**A search of crystals that contain bismuth for a target maximum zone-centre phonon frequency without LO shift**

The task is to find, among 9 crystals that contain bismuth, a crystal whose maximum zone-centre phonon frequency without LO shift is 301.9 cm⁻¹, allowing a deviation of 20.0 cm⁻¹. We calculate the candidates one after another with MACE-MPA-0 in MACE 0.3.16.

The table below lists the mean nearest-neighbour distance of each candidate, as known from earlier calculations.

```
candidate           mean nearest-neighbour distance (Å)
Bi4SbIO4 (C2/m)                                    2.51
AlGa2InBi2As2 (Pm)                                 2.59
RbLiBi2O6 (R3)                                     2.19
GaAuBi2 (P4/mmm)                                   3.20
InTlBi2 (P4/mmm)                                   3.32
Na3Bi (Fm-3m)                                      3.33
GaBiO3 (Cm)                                        1.98
TiRu2BiO6 (R3)                                     2.04
Ba2NbBiO6 (Fm-3m)                                  2.27
```

Within crystals that contain bismuth, earlier results show that the maximum zone-centre phonon frequency without LO shift is mostly lower when the mean nearest-neighbour distance is larger. This observation guides the choice that follows.

To begin with, we calculate GaAuBi2 and find a maximum zone-centre phonon frequency without LO shift of 86.6 cm⁻¹. Because this is too low, the next run is for AlGa2InBi2As2, a crystal with a smaller mean nearest-neighbour distance (2.59 Å). It yields 302.0 cm⁻¹. Since the value lies within the tolerance, this is the crystal we set out to find. In total the search required two runs.